**Finding a crystal with a set maximum zone-centre phonon frequency without LO shift among crystals of space group I4mm**

To find which of 10 crystals of space group I4mm reaches a maximum zone-centre phonon frequency without LO shift of 702.12 cm⁻¹ within 20.00 cm⁻¹, we ran PBEsol calculations in the unnamed plane-wave code, one candidate at a time.

Values of bulk modulus for all candidates were available from earlier calculations:

| candidate | bulk modulus (GPa) |
|---|---|
| Ti3NbGe2 | 152 |
| Ga4Bi3Sb | 45 |
| ZrTiVN3 | 279 |
| BaAuSi2Ge | 79 |
| TiAlAg | 122 |
| ScIrSi3 | 139 |
| Ti2MoCN2 | 304 |
| TiAlCu | 134 |
| TiWGe | 198 |
| InNiCu | 141 |

Earlier results had shown that, for crystals of space group I4mm, the bulk modulus and maximum zone-centre phonon frequency without LO shift mostly rise together, a higher bulk modulus going with a higher maximum zone-centre phonon frequency without LO shift. This informed the choice.

A first calculation for ScIrSi3 gave 459.85 cm⁻¹. Too low. The next candidate, ZrTiVN3, had a higher bulk modulus of 279 GPa and came out at 662.62 cm⁻¹. The result fell short of the target, so we went to Ti2MoCN2, whose bulk modulus of 304 GPa is higher. It gave 697.43 cm⁻¹. It was within the tolerance, so this crystal was the one sought and the search stopped.